Calculations with PBEsol+D3 in SIESTA are used to find the strain along [0001] under uniaxial stress at which ZnIn2SnO6 (R3) has a density of 6.942 g/cm³. A deviation of up to 0.009 g/cm³ is accepted. Runs can only be done at -2.4, -1.2, 0, +1.2 and +2.4 %.

Starting at 0 %, the calculation gives 6.991 g/cm³. The current result is too high, and stretching a crystal usually lowers its density. The search therefore continues with +1.2 %, which gives 6.947 g/cm³. That lies within the tolerance around the target of 6.942 g/cm³. The search stops here.